Screening crystals that contain gold by elastic constant C44

This search goes through 12 crystals that contain gold, calculating one elastic constant C44 at a time with MACE-MPA-0 in MACE, until one comes within 1.0 GPa of 18.2 GPa. We start from the volume per atom of each candidate, which earlier calculations have already provided:

\begin{tabular}{lrr}
\hline
candidate & structure & volume per atom (Å³) \\
\hline
Ca3Au8 & Im-3m & 23.32 \\
Th2Au3Pt & P-6m2 & 22.73 \\
Sr2NbAuO6 & Fm-3m & 14.12 \\
InCu3Au3Sn5 & P3m1 & 21.59 \\
ScFeAu2O4 & P-3m1 & 13.62 \\
CuAu2Sn3 & P-6m2 & 22.38 \\
Cs2AlAuI6 & P4/mmm & 41.58 \\
Mg2AgAu & Heusler & 18.10 \\
InAu2 & I4/mmm & 19.98 \\
Mn6AuIr & P-6m2 & 12.76 \\
KNaAu2 & P4/mmm & 27.00 \\
Zr2AuSe4 & spinel & 25.45 \\
\hline
\end{tabular}

Earlier results for crystals that contain gold show that those with a larger volume per atom mostly have a lower elastic constant C44. We use this to guide the choice of the next candidate.

The search starts with KNaAu2, which gives 14.1 GPa. The value lies below the target. We therefore choose a crystal with a smaller volume per atom, namely Zr2AuSe4 (25.45 Å³), which gives 17.7 GPa. This crystal is the one we were looking for, so the search ends after two runs.